# Finding the biaxial strain in the (100) plane that gives Co5Ir (Amm2) a chosen in-plane stress

This search uses PBE in VASP 6.6.1 to find the biaxial strain in the (100) plane at which Co5Ir (Amm2) reaches an in-plane stress of −5.4 GPa within 1.0 GPa. Keep in mind that the search is limited to the settings -2, -1, +1 and +2 %, because runs can only be carried out at these.

We begin at +2 % and obtain 8.2 GPa.

The result so far is too high. Since more stretching needs more tensile stress, the next setting should lie on the side that corrects this, so we ran −1 %, which gave −5.1 GPa. This meets the target within the tolerance, and the search stops here. All together, two runs were made.